Data for films with (10-11) faces: locating a given electron affinity

Which of 8 films with (10-11) faces has an electron affinity of 3.51 eV, within 0.09 eV? To answer this, the electron affinity is calculated for one candidate at a time with PBE in SIESTA 5.4.2. The following table lists the band gap of the candidates, drawn from calculations carried out earlier.

| candidate | crystal structure | film | band gap (eV) |
|---|---|---|---|
| In2O3(10-11) | R-3c | 9.2 Å | 0.8 |
| BaCd2As2(10-11) | P-3m1 | 3.5 Å | 1.0 |
| Al2O3(10-11) | R-3c | 6.0 Å | 4.8 |
| TiO2(10-11) | P3_121 | 3.9 Å | 2.6 |
| LiNbO3(10-11) | R-3 | 8.7 Å | 3.6 |
| Na2Nb2SeO5(10-11) | – | 9 Å, Se at the surface | 2.4 |
| NaNbO3(10-11) | – | 9 Å, O at the surface | 3.7 |
| Na2Nb2SO5(10-11) | – | 9 Å, S at the surface | 2.7 |

Among films with (10-11) faces, a larger band gap has mostly gone with a smaller electron affinity in earlier results, and the choice of candidates is guided by this. The search starts with In2O3(10-11), which gives 5.57 eV. Since the result exceeds the target, LiNbO3(10-11) is chosen next for its larger band gap of 3.6 eV. Its value is 3.54 eV. This is the crystal sought, as its value is close enough to 3.51 eV.